Let's find a crystal among 12 crystals that contain aluminium whose estimated Vickers hardness is 5.89 GPa, within 0.10 GPa. We run UPET with PET-OMAD-S on one candidate at a time. Earlier calculations give us the mean nearest-neighbour distance of every candidate, as listed here:

| candidate | structure | mean nearest-neighbour distance (Å) |
|---|---|---|
| AlGa3P4 | P-4m2 | 2.358 |
| AlIn3P4 | P3m1 | 2.475 |
| AlGaInAs3 | P3m1 | 2.488 |
| Al4SbAs3 | P-43m | 2.497 |
| AlB2SbP2 | I-4m2 | 2.123 |
| Al5AsP4 | Cm | 2.375 |
| Al7InAs3P5 | Cm | 2.392 |
| Al2GaSb2As | I-4m2 | 2.568 |
| Al2InSb3 | I-4m2 | 2.694 |
| GaAlSb2 | P3m1 | 2.652 |
| AlGa3Sb4 | P-4m2 | 2.649 |
| Al4AsP3 | P3m1 | 2.383 |

Among crystals that contain aluminium, earlier results show that a larger mean nearest-neighbour distance mostly comes with a lower estimated Vickers hardness. This guides which candidate we try next. We start with Al4SbAs3, and its estimated Vickers hardness comes out as 5.16 GPa. This is below the target. The next crystal is Al7InAs3P5, whose mean nearest-neighbour distance of 2.392 Å is smaller. It gives 5.68 GPa. If we draw a straight line through the last two points, the target sits near a mean nearest-neighbour distance of 2.350 Å. The nearest remaining candidate is AlGa3P4, at 2.358 Å, which gives 6.65 GPa. The result exceeds the target. The next choice, Al4AsP3, has a larger mean nearest-neighbour distance of 2.383 Å and gives 5.91 GPa. This result is close enough to 5.89 GPa, which makes it the crystal we were after.